To see where the mean nearest-neighbour distance of FeNiB2 (Pmc2_1) comes to 1.9567 Å within 0.0010 Å, I varied the strain along [010] under uniaxial stress and calculated each case with PET-OMat-S in UPET. Runs are possible only at -1.6, -0.8, 0, +0.8 and +1.6 %.

I began with +1.6 %, which gave 1.9729 Å. The last result was too high, and since stretching a crystal usually moves its atoms apart, 0 % was the sensible next setting. That run gave 1.9624 Å.

A linear estimate from the two latest runs gives about -0.87 %. The nearest available setting is -0.8 %, and there the result was 1.9561 Å. This is close enough to 1.9567 Å, and the search ended with that run.